**Search over share of Al replaced by In for a set density in AlP (zinc blende)**

At what share of Al replaced by In does the density of AlP (zinc blende) reach 2.3 g/cm³, within 0.1 g/cm³? Calculations with PBEsol in GPAW 26.7.0 answer this. The choice of setting is limited to 0, 25, 50, 75 and 100 %.

The first calculation is done at 75 %. It gives 4.3 g/cm³. This is too high. One run does not show which way to go, so a second run is made at 50 %. It gives 3.7 g/cm³.

Not far enough yet. The next setting is 25 %, further in the same direction. It gives 3.1 g/cm³. Still short of the target, though the last step helped. The search goes on to 0 %. There the value is 2.3 g/cm³. That is within the allowed distance from 2.3 g/cm³. The search is complete.